### Finding the strain along [0001] under uniaxial stress that gives AlIn3O6 (R3) a chosen volume per atom

Using GPAW with PBE, runs at several values of the strain along [0001] under uniaxial stress are made until the volume per atom of AlIn3O6 (R3) is within 0.008 Å³ of 11.771 Å³. Runs are available only at the following settings: -2.4, -1.6, -0.8 and 0 %.

The first calculation is done at 0 % and comes out at 11.924 Å³. The value so far is too high. Since stretching a crystal usually gives it more volume, the next setting to try is -1.6 %, and it gives 11.819 Å³. A linear estimate based on the last two runs suggests -2.33 %. Since -2.4 % is the nearest setting available, that is where the next run goes. It gives 11.767 Å³. This result is close enough to the target of 11.771 Å³, and the search stops after three runs.